Finding the biaxial strain in the (110) plane that gives Si (diamond) a target mean nearest-neighbour distance

This search asks at which biaxial strain in the (110) plane the mean nearest-neighbour distance of Si (diamond) reaches 2.366 Å, within 0.001 Å. PBEsol calculations in Quantum ESPRESSO 7.5 answer it. Runs exist only at the following settings: 0, +0.75, +1.5 and +2.25 %.

At +1.5 %, the first calculation yields 2.361 Å.

So far the result is too low. Because stretching a crystal usually moves its atoms apart, the next run uses +2.25 % and obtains 2.366 Å. This value falls within the tolerance of the target, so the search ends here after two runs.